We now ask at which pressure the maximum zone-centre phonon frequency without LO shift of ZnAu (CsCl type) reaches 167.1 cm⁻¹, to within 2.0 cm⁻¹, and we answer this with calculations using PBEsol in VASP 6.6.1. The calculations, however, can be carried out only at 0, 4, 8 and 12 GPa, so any answer has to come from among these settings.

Our first run is made at 0 GPa and returns 142.6 cm⁻¹. The first run was made at one end of the range of settings, and its value came out too low. Only settings on one side of it are left to try, so we turn next to 8 GPa, which gives 166.5 cm⁻¹. The result therefore lies close enough to the target of 167.1 cm⁻¹, and we stop after two runs.